## Which of the films that contain silicon has the minimum direct gap I want?

Here the task is to find, among 9 films that contain silicon, a crystal whose minimum direct gap is 4.233 eV, with a tolerance of 0.100 eV. Each candidate is calculated separately with PBE, running CP2K.

Here is the mean nearest-neighbour distance of each candidate, as found in earlier calculations.

| candidate | crystal structure | film | mean nearest-neighbour distance (Å) |
|---|---|---|---|
| Si2GeN4(010) | P2_1/m | 5.9 Å | 1.6978 |
| ZrSiO4(001) | I4_1/a | 13.3 Å | 1.7464 |
| SrSiN2(010) | P2_1/c | 3.6 Å | 1.8594 |
| SiO2(001) | – | 9 Å, O at the surface | 1.6006 |
| SnSiO4(010) | Cmmm | 9.7 Å | 1.8682 |
| SrCaAl4Si4(11-20) | – | 8 Å, Ca at the surface | 2.5961 |
| Si5Se2O8(001) | – | 9 Å, Se at the surface | 1.6930 |
| SiGeO4(010) | Cmmm | 12.3 Å | 1.8160 |
| Y2Si2O7(110) | C2/m | 10.7 Å | 1.7487 |

For films that contain silicon, I know from earlier results that the minimum direct gap mostly falls as the mean nearest-neighbour distance rises. Where I need a smaller minimum direct gap, I pick a candidate whose mean nearest-neighbour distance is larger. I start with Si2GeN4(010), whose minimum direct gap comes out at 1.466 eV. Too low, then. I move to SiO2(001), whose mean nearest-neighbour distance is smaller at 1.6006 Å, and get 4.320 eV. That meets the target 4.233 eV within the tolerance, so the search ends with this crystal.